For Ga2Cd3Pt3 (Pmm2), we search for the pressure that brings the lattice parameter c to 5.561 Å, accepting any result within 0.030 Å. All runs use PET-MAD-S 1.6 in UPET 0.3.1. Runs are available at 0, 4, 8 and 16 GPa and at no other settings.

We begin at 8 GPa and obtain 5.114 Å. The value obtained so far is too low. Since pressure usually shortens the lattice parameters, the next run uses 4 GPa, which gives 5.216 Å. The last step did not go far enough, although its direction was right. A run further along, at 0 GPa, yields 5.540 Å. The result is close enough to the target of 5.561 Å, and no further runs are needed.